### Selecting among films with (100) faces that contain silicon by work function

Which of 10 films with (100) faces that contain silicon has a work function of 4.93 eV, within 0.04 eV? The work function is calculated with PBEsol in VASP 6.6.1, one candidate at a time.

Below is the mean nearest-neighbour distance of each candidate, taken from earlier calculations.

\begin{tabular}{lrrr}
\hline
candidate & crystal structure & film & mean nearest-neighbour distance (Å) \\
\hline
ZrTiPt2Si2(100) & Pmn2\_1 & 3.8 Å & 2.5221 \\
Ni4SiGe(100) & Pmn2\_1 & 7.5 Å & 2.3378 \\
Hf2TiNbSi4(100) & – & 7 Å, Nb at the surface & 2.4829 \\
TiIrSi2(100) & P2\_1/m & 9.2 Å & 2.4264 \\
TiMoSi3Ge(100) & C2 & 4.1 Å & 2.5213 \\
TiSi(100) & Cmmm & 3.6 Å & 2.6732 \\
TiMoSi2(100) & Imm2 & 9.2 Å & 2.5125 \\
Ti2Ni2SiGe(100) & Pmn2\_1 & 3.7 Å & 2.3613 \\
Ni3Si2Ge(100) & – & 8 Å, Ge at the surface & 2.2965 \\
Co2NiSi6(100) & Immm & 5.7 Å & 2.2863 \\
\hline
\end{tabular}

Earlier results for films with (100) faces that contain silicon show that those with a larger mean nearest-neighbour distance mostly have a smaller work function. This trend guided the choice of candidates.

Ni3Si2Ge(100) comes first and gives a work function of 4.78 eV. This is too low, so a crystal with a smaller mean nearest-neighbour distance is next: Co2NiSi6(100), at 2.2863 Å. It gives 4.95 eV. This crystal satisfies the target, and no further candidates are needed.